To find the shear strain between [100] and [001] giving Ba3HfTi2O9 (P4/mmm) a minimum direct gap of 1.96 eV (tolerance 0.01 eV), a series of PBE+U calculations was run in SIESTA. Only the settings 0, +2.25, +4.5 and +6.75 % can be run.

The search starts at 0 %, with a result of 2.22 eV. Because the first run was made at an end setting and gave a value above the target, the search can continue on one side only. The next run uses +2.25 % and gives 2.16 eV. Continuing in the same direction, a run at +6.75 % gives 1.96 eV. The deviation from the target is within the tolerance, which ends the search.